Calculations with PBE+D3(BJ) in VASP were used to find the pressure that brings the lattice parameter a of WSeS (R3m) to 3.195 Å within 0.001 Å. Calculations are available only at 0, 1, 2 and 3 GPa.

The initial calculation at 0 GPa yields 3.220 Å. The result is too high. The side of the next step is fixed by the fact that pressure usually shortens the lattice parameters, and the run at 2 GPa gave 3.203 Å.

Drawing a straight line through the last two points places the target at about 2.9 GPa. The run at 3 GPa, the nearest available setting, gives 3.195 Å. The deviation from the target of 3.195 Å is within the tolerance, and the search ends after three runs.